**Pressure as a control on the minimum direct gap of RbLiTa2O6 (R32)**

For RbLiTa2O6 (R32), the question is which pressure yields a minimum direct gap of 2.42 eV within 0.02 eV. Calculations with PBEsol, carried out in VASP 6.6.1, provide the answer. No settings other than 0, 5, 10 and 20 GPa were considered in the runs.

The search opens with a run at 0 GPa, which gives 2.30 eV.

A value that is too low at the very end of the range leaves only one direction open. The search accordingly moves to 5 GPa, where the result is 2.43 eV. That result is close enough to the target, so no further runs are needed. In total the search took two runs.